The question here is which biaxial strain in the (010) plane brings the volume per atom of Ga4As3P (Pc) to 23.762 Å³, with a tolerance of 0.050 Å³. The runs were done with PET-OMat-S in UPET. The set of possible settings is limited to 0, +1, +2 and +3 %.

At +1 %, the first result is 23.392 Å³. The value so far is too low. Since stretching a crystal usually gives it more volume, the next run uses +3 %, which gives 24.129 Å³.

A linear estimate from the last two runs puts the target near +2.0 %. We run at +2 %, the closest setting available, and get 23.755 Å³. This is within the tolerance, so the search ends here.

The following table gives each of these runs in turn, from first to last.

```json
[
  {"strain (%)": 1, "volume per atom (Å³)": 23.392},
  {"strain (%)": 3, "volume per atom (Å³)": 24.129},
  {"strain (%)": 2, "volume per atom (Å³)": 23.755}
]
```